### Target ionisation energy in films with (110) faces that contain chlorine

Which of 9 films with (110) faces that contain chlorine has an ionisation energy of 5.519 eV, within 0.070 eV? The ionisation energy is calculated with PBE in Quantum ESPRESSO, one candidate at a time.

The mean nearest-neighbour distance of every candidate has been calculated before. These values appear in the table.

| candidate | crystal structure | film | mean nearest-neighbour distance (Å) |
|---|---|---|---|
| Rb2BrCl(110) | P4/mmm | 11.6 Å | 3.4496 |
| Cs2PbCl6(110) | Fm-3m | 7.7 Å | 2.8013 |
| BaCl2(110) | fluorite | 12.9 Å | 3.1307 |
| CsCl(110) | rock salt | 12.5 Å | 3.4387 |
| CsKSnCl6(110) | F-43m | 7.4 Å | 2.6825 |
| KCl(110) | CsCl type | 8.1 Å | 3.2824 |
| Cs3K2Cl5(110) | P4/mmm | 8.6 Å | 3.3845 |
| CsTlICl(110) | P4mm | 7.0 Å | 3.1490 |
| AgCl(110) | rock salt | 11.9 Å | 2.7031 |

We rely on a trend seen in films with (110) faces that contain chlorine. There, the ionisation energy is mostly lower when the mean nearest-neighbour distance is larger. The trend applies only to films with (110) faces that contain chlorine.

1. For the first candidate, BaCl2(110), the ionisation energy is 6.110 eV.
2. Since the result is too high, the next choice is Cs3K2Cl5(110), with a larger mean nearest-neighbour distance of 3.3845 Å. The calculation gives 5.335 eV.
3. By a linear estimate, the target corresponds to a mean nearest-neighbour distance of about 3.3242 Å. Among those left, KCl(110) (3.2824 Å) is closest. The calculation gives 5.537 eV.

This is within the tolerance. The search is complete.